**Finding the biaxial strain in the (001) plane that gives Ni2AsP (Amm2) a chosen density**

This example asks at which biaxial strain in the (001) plane the density of Ni2AsP (Amm2) equals 7.072 g/cm³, to within 0.005 g/cm³. We answer it by calculations in UPET 0.3.1 with PET-MAD-S 1.6. Calculations are available only at the following settings: -1.5, -1, -0.5 and 0 %.

A first run at 0 % yields 7.035 g/cm³. The value so far is too low. Since stretching a crystal usually lowers its density, the next setting should lie on the side this indicates, so we try -1 %. It gives 7.109 g/cm³. Taking the last two runs and joining them with a straight line, we expect the target at roughly -0.50 %. The closest available setting, -0.5 %, gives 7.074 g/cm³. This is within the tolerance of the target, so the search ends here.